Question: at which biaxial strain in the (001) plane does the minimum direct gap of AlInAs2 (P-4m2) reach 1.30 eV, within 0.01 eV? Calculations with HSE06@PBE in GPAW answer it. Relaxation of the structures was done earlier with PBEsol, not with the method used here. The only available settings are -1.2, 0, +1.2 and +2.4 %.

At 0 %, the first run gives 1.40 eV. That is too high, and one run does not show which way to go, so a second run follows at -1.2 %: 1.43 eV. The last step moved away from the target, so the search turns to +1.2 %, on the other side. It gives 1.35 eV. From the last two runs, a straight line points to about +2.7 %. Running at the nearest setting, +2.4 %, gives 1.31 eV. This is within tolerance of the target, so the search ends.